Among 14 crystals that contain silicon, one with a volume per atom of 26.3 Å³, within 0.6 Å³, is to be found. Candidates are calculated one at a time with GFN1-xTB in tblite.

The candidates, with their known mean atomic mass:

| candidate | structure | mean atomic mass (u) |
|---|---|---|
| Si5PbC6 | Cm | 35.0 |
| Si2SnN4 | Pm | 33.0 |
| Si3Ge13 | Cm | 64.3 |
| Si4GeSn3 | Fmm2 | 67.6 |
| TaSi3Ge4 | P-43m | 69.5 |
| Si7Sn2C | Cm | 44.6 |
| SiGe4Sn3 | Fmm2 | 84.3 |
| SiGe | P-3m1 | 50.4 |
| Si2GeN4 | Cc | 26.4 |
| SiSn2 | Imma | 88.5 |
| Si3GePbC5 | R3m | 42.4 |
| SiC3 | P-6m2 | 16.0 |
| Si5Ge2SnC4 | P3m1 | 37.7 |
| SiGeSn | C2/m | 73.1 |

Earlier results for crystals that contain silicon show that those with a higher mean atomic mass mostly have a larger volume per atom. This was used to guide the choice.

For SiSn2, taken first, the volume per atom is 29.3 Å³. To bring the result down, SiGe4Sn3 is calculated next, with a lower mean atomic mass of 84.3 u. It gives 26.2 Å³. The target of 26.3 Å³ is met by this crystal. The search is complete after two runs.